The question is which of 9 crystals that contain carbon reaches a volume per atom of 13.72 Å³, with a tolerance of 0.09 Å³. rVV10 calculations in Quantum ESPRESSO test one candidate at a time.

The known mean atomic masses of the candidates are listed below.

| candidate | structure | mean atomic mass (u) |
|---|---|---|
| GaMo2C | P6_3/mmc | 68.4 |
| Zr3CN2 | P-3m1 | 52.3 |
| SiC | zinc blende | 20.0 |
| SiC | P3m1 | 20.0 |
| SiC3 | P3m1 | 16.0 |
| CaCdC2O6 | R-3 | 27.3 |
| SnH22C16Br6N2F2 | P-1 | 17.9 |
| MoSi2C3 | P3m1 | 31.4 |
| H2C11OF4 | P-1 | 12.6 |

Among crystals that contain carbon, a higher mean atomic mass mostly goes with a larger volume per atom, according to earlier results. The choice of candidate follows this. MoSi2C3 comes first. Its volume per atom is 11.53 Å³. That is too low, so a crystal with a higher mean atomic mass comes next: Zr3CN2, with 52.3 u. It gives 12.69 Å³. The result is too low. Next is GaMo2C, whose mean atomic mass is higher at 68.4 u, and it gives 13.66 Å³. Its result matches the target of 13.72 Å³ within the tolerance, and the search stops after three runs.